At which pressure does the density of ZnS (zinc blende) come to 4.318 g/cm³, within 0.010 g/cm³? The following runs with Stillinger-Weber in LAMMPS 22 Jul 2025 settle this. The workflow can run calculations only at 0, 1.5, 3, 4.5 and 6 GPa.

A first run at 0 GPa yields 4.097 g/cm³. The current value is too low. Since pressure raises the density, the next setting has to lie on the side that corrects this, which is 3 GPa. It gives 4.224 g/cm³. Still short of the target after a step in the right direction, we go on to 4.5 GPa. The result is 4.272 g/cm³. The linear estimate from the last two runs is about 5.9 GPa, so the next run is at 6 GPa, the nearest available setting. It gives 4.313 g/cm³. That is close enough to 4.318 g/cm³ to fall within the tolerance, and the search stops after four runs.